For CaLi2GeO4 (I-42m), I'm looking for the biaxial strain in the (001) plane that gives a band gap of 4.01 eV ± 0.02 eV, using PBEsol+D3 in GPAW 26.7.0. The runs are limited to the following settings: 0, +1.5, +3 and +4.5 %.

The first calculation, at 0 %, gives 4.14 eV. First run: an extreme setting, and the value is too high. There is nothing further out in that direction, so the search moves the other way. +3 % gives 3.91 eV. A straight line through the last two runs reaches the target at about +1.7 %. The nearest available setting is +1.5 %, which gives 4.02 eV. That meets the target of 4.01 eV within the tolerance. The search is finished.

A summary of each run follows, listed in the order it was done.

```
strain (%)  band gap (eV)
0                    4.14
3                    3.91
1.5                  4.02
```